**A crystal of the required transverse speed of sound among crystals of four elements**

We searched among 13 crystals of four elements for one with a transverse speed of sound of 2.266 km/s, within 0.100 km/s, calculating the transverse speed of sound of one candidate at a time with PET-MAD-S 1.6+D3(BJ) in UPET 0.3.1. Before any runs were made, the mean atomic mass of every candidate was available, and the table listed it.

```
candidate     structure  mean atomic mass (u)
CsRbTiF6           P3m1                  42.2
Al2BP2N            P3m1                  23.5
YSc2AlN4           P2/m                  32.7
CaAlPO           P6_3mc                  28.5
Y2Sc3Al2N7          R3m                  33.2
Ga4SbAsP2           I-4                  67.2
YSc4AlN6             Pm                  31.6
AlIn3Sb2P2           C2                  84.6
Al3GaBiAs3          R3m                  73.1
AlGaAg2S4           I-4                  55.1
ScAg2SbS4          P2/m                  63.8
Ta2Nb4AsP5         Imm2                  80.3
Al2Ga3Sb3As2       Imm2                  77.8
```

Among crystals of four elements, earlier results showed that the transverse speed of sound was mostly lower where the mean atomic mass was higher. The search followed this trend.

1. A first run was made for Al3GaBiAs3, giving 2.640 km/s.
2. Since the last result was too high, a candidate with a higher mean atomic mass was taken. For Al2Ga3Sb3As2 (77.8 u), 2.606 km/s was obtained.
3. Being too high, the result led to the choice of AlIn3Sb2P2, a crystal with a higher mean atomic mass of 84.6 u, which yielded 2.275 km/s.

The result was within the tolerance of the target, which identified this crystal as the one sought.